For NbNiSi (half-Heusler), we search for the biaxial strain in the (111) plane that gives a density of 6.753 g/cm³ within 0.007 g/cm³, calculating each setting with PBEsol in VASP 6.6.1. Keep in mind that calculations are available only at -2.25, -1.5, -0.75 and 0 %, so the answer has to be one of these settings.

The calculation at -2.25 % comes out at 6.848 g/cm³. So far the result is too high. Recall that stretching a crystal usually lowers its density. Following that, we try -1.5 % next and obtain 6.804 g/cm³. From the last two runs, a linear estimate gives roughly -0.63 %. The closest available choice is -0.75 %, where we find 6.755 g/cm³. That is within the tolerance, which ends the search after three runs.